Among 9 crystals of space group Cc, one with a band gap of 0.703 eV is sought. The tolerance is 0.080 eV. Candidates are calculated one after the other with PBE in Quantum ESPRESSO. Each candidate already has a calculated formation energy. The values are as follows.

| candidate | formation energy (eV/atom) |
|---|---|
| Au2PbS3 | -0.04 |
| Al3SbP2 | -0.44 |
| HfWO5 | -2.65 |
| ScAlInN3 | -0.97 |
| InHgAsS3 | -0.15 |
| PdPtSi2 | -0.61 |
| Cs3La3Si2I4 | -0.93 |
| TiRuO3 | -1.97 |
| Si2PbN4 | -0.11 |

The candidates are crystals of space group Cc. For such crystals of space group Cc, earlier results link a higher formation energy with a smaller band gap in most cases. The choice relies on this link.

The search starts with InHgAsS3. The result is 0.866 eV.

Too high. The next pick is Au2PbS3, whose formation energy is higher, at -0.04 eV/atom. The result is 0.347 eV.

The result is too low. Next comes Si2PbN4, with a lower formation energy of -0.11 eV/atom. Its value is 0.749 eV.

The match is found. The search ends here, after three runs.